At which pressure does the minimum optical phonon frequency of MoSeS (P-6m2) reach 39.5 cm⁻¹, within 0.5 cm⁻¹? LDA calculations in CP2K answer this. Only 0, 1, 2 and 3 GPa are available as settings for the runs.

The first run, at 1 GPa, gives 36.2 cm⁻¹. Since the value is too low and the direction unknown, we add a run at 2 GPa. It returns 39.5 cm⁻¹. This matches the target 39.5 cm⁻¹ within the tolerance, so no further run is needed. The search uses two runs.